The question is at which thickness of a film with (11-20) faces the surface energy of VAl (WC type) reaches 1.965 J/m², within 0.010 J/m². It is answered by calculations with PBEsol in GPAW 26.7.0. At settings other than 4.1, 5.5, 6.8 and 8.2 Å, no runs could be done.

The calculation at 6.8 Å serves as a starting point and gives 2.147 J/m².

Being too high, the result calls for a change of setting whose direction is not yet known. The run at 5.5 Å gives 2.080 J/m².

The last step went in the right direction but not far enough. The next run is at 4.1 Å, further along, and gives 1.961 J/m².

With this value the tolerance is met, and the search is complete.